Aim: to find the pressure at which the density of LuPO4 (I4_1/amd) reaches 6.611 g/cm³, within 0.020 g/cm³. Method: PBEsol calculations in GPAW. The protocol allows calculations at 0, 3, 6 and 12 GPa and at no intermediate or further settings.

At 0 GPa the first result is 6.497 g/cm³. The current result is too low. It is known that pressure raises the density, so the search moves to 3 GPa, where the value is 6.619 g/cm³. With this result inside the tolerance, the search is concluded. An interpolation between runs places the exact value of 6.611 g/cm³ at about 2.80 GPa.